## Selecting from crystals of two elements by mean nearest-neighbour distance

The task is to find, among 15 crystals of two elements, one whose mean nearest-neighbour distance is 2.4378 Å within 0.0400 Å. Calculations use MACE-MPA-0 in MACE 0.3.16, one crystal at a time.

The candidates and their known mean atomic masses:

```
candidate          mean atomic mass (u)
Sn5Te4 (I4/mmm)                     123
GdS (rock salt)                      95
Nb2Se5 (Pmm2)                        83
Fe2Co5 (C2/m)                        58
VPd3 (I4/mmm)                        93
MnCo3 (P4/mmm)                       58
In3Ni (Immm)                        101
AlAg (P4/mmm)                        67
TlPb2 (P6/mmm)                      206
NiO (rock salt)                      37
TeO2 (rutile)                        53
Zr2Fe (I4/mcm)                       79
Sc5Pb3 (P6_3/mcm)                   106
V7Co (I4/mmm)                        52
GdCo5 (P6/mmm)                       75
```

Earlier results show a pattern for crystals of two elements. Those with a higher mean atomic mass mostly also have a larger mean nearest-neighbour distance, which guides the next pick.

1. The search starts with VPd3, which gives 2.7550 Å.
2. The result exceeds the target, so the search moves to a lower mean atomic mass: TeO2 (53 u) yields 2.2078 Å.
3. On a straight line through the last two points, the target lies near a mean atomic mass of 70 u. AlAg (67 u) is nearest and yields 2.8586 Å.
4. Too high, so next is Fe2Co5, with its lower mean atomic mass (58 u). It comes out at 2.4612 Å.

The match to 2.4378 Å identifies this crystal as the one sought. Four runs were made in all.